Finding the share of S replaced by As that gives ReMo3S8 (Pmm2) its wanted lattice parameter c

For ReMo3S8 (Pmm2), we search for the share of S replaced by As that brings the lattice parameter c to 5.482 Å, within 0.001 Å. Each run uses r2SCAN+D3(BJ) in VASP 6.6.1. Only the settings 0, 3.12, 6.25 and 12.5 % are available for a run, and the search stays within them.

Starting at 3.12 %, we find 5.495 Å.

We need a second point, because the value is too high and one run does not show the way. At 6.25 % we get 5.482 Å. The search ends here, since the result matches 5.482 Å within the tolerance.